Lu2ScInN4 (I-4m2): finding the biaxial strain in the (110) plane that gives a target mean nearest-neighbour distance

The question addressed by these PBEsol calculations in VASP 6.6.1 is at which biaxial strain in the (110) plane the mean nearest-neighbour distance of Lu2ScInN4 (I-4m2) equals 2.2722 Å, within a tolerance of 0.0020 Å. Only the settings -2.25, -1.5, -0.75 and 0 % were available for the runs.

At 0 %, the first calculation gives a value of 2.2859 Å. At this point the result is too high. It is known that stretching a crystal usually moves its atoms apart. This points the search toward −0.75 %, where the value is 2.2734 Å. Since this falls within the tolerance, the search is finished.